The aim is to find the biaxial strain in the (010) plane that brings the effective hole mass of WMo3S8 (Imm2) to 0.634 mₑ, within 0.009 mₑ. Each run is a PBE+D3(BJ) calculation in VASP. For reference, the available settings are -1.5, 0, +1.5 and +3 %, and no others.

At 0 %, the first calculation yields 0.696 mₑ. With the value too high and only one point so far, we add a run at +1.5 %, which gives 0.639 mₑ. This falls within the tolerance, so the search is complete.